## Matching a prescribed minimum direct gap within a set of crystals that contain zinc

Aim: a crystal among 9 crystals that contain zinc with a minimum direct gap of 1.4 eV, within 0.2 eV. Method: HSE06 in the unnamed plane-wave code, one candidate at a time.

Earlier calculations give the following mean nearest-neighbour distance for the candidates.

```
candidate         mean nearest-neighbour distance (Å)
Zn3HgSe4 (Cm)                                    2.49
ZnSnAs2 (I-42d)                                  2.52
ZnGeSb2 (I-42d)                                  2.65
ZnS (wurtzite)                                   2.35
SrZnO2 (Pnma)                                    2.11
ZnAl2Se4 (I-42m)                                 2.42
ZnSiO3 (R-3)                                     1.81
ZnGaAsS (R3m)                                    2.38
ZnGeO3 (R-3)                                     1.89
```

Among crystals that contain zinc, a larger mean nearest-neighbour distance has mostly gone with a smaller minimum direct gap in earlier results. I let this guide my choice.

I start with ZnSiO3. Its minimum direct gap comes out as 6.2 eV. Since the result exceeds the target, I choose ZnSnAs2, with a larger mean nearest-neighbour distance of 2.52 Å. It yields 0.7 eV. Linear estimate from the last two results: the target at a mean nearest-neighbour distance near 2.43 Å. The closest remaining candidate is ZnAl2Se4, with 2.42 Å, and it yields 3.1 eV. From a straight line through the previous two points, I expect the target at a mean nearest-neighbour distance of roughly 2.49 Å. I calculate Zn3HgSe4 (2.49 Å), the nearest one left, and obtain 1.5 eV. This crystal is the one I was looking for, so the search ends here.